## Locating a prescribed density within a set of crystals that contain nitrogen

Out of 13 crystals that contain nitrogen, one is sought whose density equals 14.8 g/cm³ within 0.2 g/cm³. The density is computed candidate by candidate with PBE in the unnamed plane-wave code. For each candidate the mean atomic mass is known in advance, as listed below.

| candidate | mean atomic mass (u) |
|---|---|
| B3N2 (R-3m) | 12.09 |
| Ga4As3N (P4/mmm) | 64.71 |
| TaN (WC type) | 97.48 |
| Rb2TiNiC6N6 (Fm-3m) | 27.10 |
| Mn2SbN3 (R-3m) | 45.61 |
| AlIn5N6 (P-3m1) | 57.09 |
| ZnGeN3 (I4/mcm) | 36.01 |
| Al2BN3 (I-4m2) | 17.80 |
| AlCu3N4 (Pm-3m) | 34.21 |
| Zn2SiN3 (P6/mmm) | 33.48 |
| NbMnN2 (P6/mmm) | 43.96 |
| Ga3InN (Pm-3m) | 67.60 |
| Al3RuN (P4/mmm) | 39.20 |

Earlier work on crystals that contain nitrogen links the mean atomic mass to the density. Where the mean atomic mass is higher, the density is mostly higher as well. This guides the selection.

The first candidate is Rb2TiNiC6N6. Its density comes out as 2.3 g/cm³.

Since the result is too low, a candidate with a higher mean atomic mass is chosen. TaN has a mean atomic mass of 97.48 u and gives 14.8 g/cm³.

With this result the sought crystal is found. The search is complete.